### Searching crystals of two elements for a target longitudinal speed of sound

Find one of 11 crystals of two elements whose longitudinal speed of sound is 2.7 km/s, within 0.2 km/s. You compute the candidates one after another using r2SCAN in the unnamed plane-wave code. Earlier calculations give the volume per atom for every candidate. We collect these values in the following table.

```
candidate    structure  volume per atom (Å³)
LiPt8           I4/mmm                  14.8
NaCu2      cubic Laves                  15.2
ReO3         ReO3 type                  13.1
AgBr       zinc blende                  30.5
Y2O3             P-4m2                  15.6
SiSn       zinc blende                  27.2
MnB           I4_1/amd                   8.4
CuRu3            P-6m2                  13.2
Cu2Se            Pn-3m                  23.1
Rh3Ru       Cu3Au type                  13.7
AgRu3           P4/mmm                  14.5
```

We pick candidates with a simple rule that holds for crystals of two elements: a larger volume per atom usually comes with a lower longitudinal speed of sound. The search begins with CuRu3. The calculation yields a longitudinal speed of sound of 6.2 km/s. Too high, so you choose Cu2Se, whose volume per atom is larger at 23.1 Å³. The calculation gives 3.5 km/s. From a linear estimate, the target sits at a volume per atom of about 26.0 Å³. SiSn, with 27.2 Å³, is the nearest candidate left and gives 5.2 km/s. Contrary to the rule, SiSn moves away from the target. So the volume per atom is only part of the picture, and the search goes on. To bring the value down, you take AgBr, with a larger volume per atom (30.5 Å³), and obtain 2.6 km/s. The value is close enough to 2.7 km/s, so this crystal is the answer.